Using r2SCAN in VASP, the maximum zone-centre phonon frequency without LO shift was computed candidate by candidate to find, among 11 crystals that contain caesium, one at 137 cm⁻¹ within 30 cm⁻¹.

Prior calculations supplied the mean nearest-neighbour distance for the candidates, which is tabulated as follows.

```json
[
  {"candidate": "CsBrO3 (R3m)", "mean nearest-neighbour distance (Å)": 1.982},
  {"candidate": "Cs2PtCl4 (P4/mmm)", "mean nearest-neighbour distance (Å)": 2.669},
  {"candidate": "CsAuSe (Cmcm)", "mean nearest-neighbour distance (Å)": 2.843},
  {"candidate": "CsSN (Amm2)", "mean nearest-neighbour distance (Å)": 2.084},
  {"candidate": "Cs2PdCl6 (Fm-3m)", "mean nearest-neighbour distance (Å)": 2.628},
  {"candidate": "CsCdP (P4/nmm)", "mean nearest-neighbour distance (Å)": 3.016},
  {"candidate": "CsKCdSe2 (P-4m2)", "mean nearest-neighbour distance (Å)": 3.037},
  {"candidate": "CsCaF3 (cubic perovskite)", "mean nearest-neighbour distance (Å)": 2.448},
  {"candidate": "CsHg4As3 (P4/mmm)", "mean nearest-neighbour distance (Å)": 2.910},
  {"candidate": "Cs2PdCl4 (P4/mmm)", "mean nearest-neighbour distance (Å)": 2.672},
  {"candidate": "CsMg4P3 (P4/mmm)", "mean nearest-neighbour distance (Å)": 2.714}
]
```

Earlier results for crystals that contain caesium showed that those with a larger mean nearest-neighbour distance mostly had a lower maximum zone-centre phonon frequency without LO shift. This trend guided the choice of candidates.

For CsAuSe, calculated first, the maximum zone-centre phonon frequency without LO shift came out as 228 cm⁻¹. The value lay above the target, and the search moved to a larger mean nearest-neighbour distance. The candidate CsHg4As3, with a mean nearest-neighbour distance of 2.910 Å, gave 131 cm⁻¹. This crystal was accordingly the one sought, and no further candidates were examined after two runs.